Using GPAW with PBE+D3(BJ), we search for the shear strain between [1-100] and [11-20] at which the minimum direct gap of HfS2 (CdI2 type) equals 1.677 eV to within 0.005 eV. For this question, results are available only for 0, +1.12, +2.25 and +3.38 %.

At +2.25 %, the first calculation yields 1.733 eV. Since the result is too high and one run does not show which way to move, a second run follows at 0 %. It yields 1.785 eV. That took us further from the target, so we try +3.38 % instead, on the other side, and obtain 1.680 eV. With this, the target of 1.677 eV is met within the tolerance, and we stop.

The table below lists all the runs described above, in the order in which they were carried out.

```
strain (%)  minimum direct gap (eV)
2.25                          1.733
0                             1.785
3.38                          1.680
```